### Adjustment of pressure to reach a chosen volume per atom for Zr2Ti3N5 (R-3m)

For Zr2Ti3N5 (R-3m), the pressure is sought at which the volume per atom comes to 10.573 Å³, with a tolerance of 0.010 Å³. Each run uses PET-OMat-S as implemented in UPET 0.3.1. The available runs are restricted to the settings 0, 1.5, 3, 4.5 and 6 GPa.

At 0 GPa, the first run yields 10.639 Å³.
The last value was too high. Because pressure lowers the volume per atom, the search continued at 3 GPa, where the value is 10.516 Å³.
A straight line through the last two runs reaches the target at about 1.6 GPa. The nearest available setting is 1.5 GPa, which gives 10.577 Å³.
The value is within the tolerance of the target, so the search stops here, after three runs in total.